### Which of the crystals that contain magnesium meets the density requirement

The goal is a density of 3.99 g/cm³, within 0.10 g/cm³, and the candidates are 11 crystals that contain magnesium. Calculations with PBEsol in VASP are done for one candidate at a time. For each candidate, the mean atomic mass is already known and is given in the following table.

```
candidate,structure,mean atomic mass (u)
Mg6SiGeSn,Imm2,40.58
Mg3ZnSO3,Amm2,27.29
MgNiTe4,P2_1/c,98.90
Mg4CdO5,I-4m2,28.96
MgCoO2,R-3m,28.81
Mg2Cd4Te5Se,Pmm2,101.27
MgGaTe2I,P2/m,95.23
MgZnGaAgS4,I-4,49.44
Mg2Pd,P6_222,51.68
Mg5AgAu6,P3m1,117.60
MgAs3P,Pc,56.01
```

For crystals that contain magnesium, earlier results indicate that the density is mostly higher where the mean atomic mass is higher. The choice of candidates follows this trend.

The first candidate is Mg6SiGeSn, and its density comes out at 2.98 g/cm³. The result is below the target. We therefore move to a crystal with a higher mean atomic mass, namely MgAs3P (56.01 u), which gives 4.20 g/cm³. A straight line through the last two results puts the target at a mean atomic mass of about 53.35 u. Of the candidates left, Mg2Pd comes nearest, at 51.68 u, and it gives 4.60 g/cm³. Against expectation, Mg2Pd lies further from the target. The mean atomic mass alone does not decide the outcome, so the search goes on. Since the value is too high, the next choice is MgZnGaAgS4, with a lower mean atomic mass of 49.44 u. The result is 3.94 g/cm³. That value is close enough to 3.99 g/cm³, so this crystal is the one sought, found after four runs.